The task is to find the biaxial strain in the (001) plane at which Si7Ge3 (Imm2) has a volume per atom of 20.687 Å³, within 0.040 Å³. For this, calculations are made with PET-MAD-S 1.6 in UPET. Calculations can be run only at the following settings: -1.6, -0.8, 0, +0.8 and +1.6 %.

A value of 20.889 Å³ is found in the first run, which is made at 0 %.

A value that is too high has been obtained. As stretching a crystal usually gives it more volume, the next run is made at -0.8 %. This run yields 20.698 Å³.

The target is therefore met within the tolerance, and the search ends here after two runs.